Among 15 crystals of three elements, one is sought whose Young's modulus equals 101.08 GPa, to within 8.00 GPa. Candidates are calculated one after another with PET-OMAD-S, using UPET.

The table below lists the mean nearest-neighbour distance of every candidate, taken from earlier calculations.

| candidate | mean nearest-neighbour distance (Å) |
|---|---|
| MgSnAs2 (I-42d) | 2.6164 |
| ZrHf4C5 (C2/m) | 2.3035 |
| TiInAg2 (Heusler) | 2.8326 |
| B3SbAs2 (I-4m2) | 2.1132 |
| Ga4As3N (P-43m) | 2.1968 |
| Mg6BiSb3 (Cm) | 2.8759 |
| La2SeO2 (P-3m1) | 2.5415 |
| BNO4 (I-4) | 1.3921 |
| Y3Mg2Sn (P-3m1) | 3.1541 |
| LaAlGe (I4_1md) | 2.7309 |
| HfNbSi4 (Amm2) | 2.5318 |
| Ba4SeS3 (Pm-3m) | 3.2007 |
| Li2MgBi (P4/mmm) | 3.0643 |
| LiPt2S3 (R-3m) | 2.4131 |
| Ti2TaRu3 (P4/mmm) | 2.6562 |

In crystals of three elements, a larger mean nearest-neighbour distance has usually been associated with a lower Young's modulus. This observation, limited to crystals of three elements, guides the order in which candidates are examined. The initial candidate, HfNbSi4, gives a value of 218.90 GPa. Because this value is above the target, the next calculation concerns Li2MgBi, whose mean nearest-neighbour distance is larger, at 3.0643 Å. It returns 64.72 GPa. Joining the last two results by a straight line indicates a mean nearest-neighbour distance of roughly 2.9387 Å for the target. The nearest remaining candidate is Mg6BiSb3 (2.8759 Å), which gives 47.41 GPa. The result for Mg6BiSb3 moved away from the target, contrary to the rule of thumb, which shows that the mean nearest-neighbour distance does not determine the outcome alone. The search continues nonetheless. Since the value falls short of the target, the search turns to a crystal with a smaller mean nearest-neighbour distance, namely MgSnAs2 (2.6164 Å). The result is 53.78 GPa. This result is too low, so a crystal with a smaller mean nearest-neighbour distance is taken next: La2SeO2, whose mean nearest-neighbour distance is 2.5415 Å. It gives 96.63 GPa. The value lies within the tolerance of the target, and the crystal sought has been identified after five runs.